A wanted density among crystals that contain bromine

The search covers 11 crystals that contain bromine and looks for a density of 3.0 g/cm³ ± 0.1 g/cm³. Each candidate gets its own rev-vdW-DF2 calculation in VASP.

The mean atomic mass of each candidate, known beforehand, appears below.

```
candidate  structure  mean atomic mass (u)
LiBr          I4/mmm                 43.42
CrAsBr          P3m1                 68.94
FeNi2Br6        C2/m                 72.52
PbBr2         P6_3mc                122.34
AlTlBr4         C2/m                 91.83
AlCuPBr          R3m                 50.35
W2As2IBr          Pm                120.72
SrSnI2Br2        R3m                103.32
NiSBr           Pmmn                 56.89
MnSnBr2O2       Pmm2                 60.91
SbTeBr         P-6m2                109.75
```

In crystals that contain bromine, a higher mean atomic mass usually comes with a higher density, according to earlier results. The search relies on this.

The search begins with AlTlBr4, whose density is 5.1 g/cm³. Since the value is too high, we choose AlCuPBr, whose mean atomic mass is lower at 50.35 u. Its result is 4.0 g/cm³. The value is too high. Next comes LiBr, with a lower mean atomic mass of 43.42 u, and it gives 3.0 g/cm³. The value falls within the tolerance, which makes this the crystal the search looks for.